## Log: screening crystals of space group R3m by mean nearest-neighbour distance

I want to find which of 10 crystals of space group R3m has a mean nearest-neighbour distance of 2.817 Å, within 0.030 Å. I calculate the mean nearest-neighbour distance for one candidate at a time with MACE-MPA-0 in MACE. Known beforehand for all candidates: the mean atomic mass, as follows.

| candidate | mean atomic mass (u) |
|---|---|
| GeC | 42.32 |
| Zn3Cd2Se2S3 | 67.51 |
| MgSnSb2 | 96.63 |
| RbLiTaNbO6 | 46.23 |
| MgSeO | 39.76 |
| TaSiC2 | 58.26 |
| Ge5Sn4Pb | 104.52 |
| CaZnO2 | 34.36 |
| SrZrO2 | 52.71 |
| HfSi7C8 | 29.45 |

For crystals of space group R3m, earlier results suggest that when the mean atomic mass is higher, the mean nearest-neighbour distance is mostly larger as well. That guides my next pick.

The first candidate is HfSi7C8, and its mean nearest-neighbour distance comes out as 1.913 Å.

That is too low, so next is a crystal with a higher mean atomic mass: MgSnSb2, at 96.63 u. It gives 2.812 Å.

Good enough: this crystal meets the target, and it took two runs.